**Matching a target band gap within crystals of four elements**

Using PBEsol in Elk, we compute the band gap of 9 crystals of four elements one by one until a candidate reaches 2.2 eV within 0.1 eV. A preceding relaxation with HSE06 provides the crystal structures used here.

The candidates and their known mean atomic mass are as follows.

```
candidate    structure  mean atomic mass (u)
GaBAsP             R3m                 46.61
AlGaCu2Se4         I-4                 67.46
Ca2SiGeO6        Fm-3m                 27.69
SrGe2PbO6        Fm-3m                 53.61
AlGaAu2Se4         I-4                100.82
Ga4Si2SeS          I-4                 55.76
CuBSeS      I2_12_12_1                 46.35
Mg2SiPbP4          I-4                 50.97
AlCu2BS4           I-4                 36.64
```

The choice of candidates follows a trend seen in earlier results for crystals of four elements. In these, a higher mean atomic mass usually comes with a smaller band gap. The search begins with AlCu2BS4, which yields 1.8 eV. Since the result is too low, the next candidate has a lower mean atomic mass. Ca2SiGeO6 (27.69 u) gives 2.2 eV. This makes it the crystal sought, and the search stops here.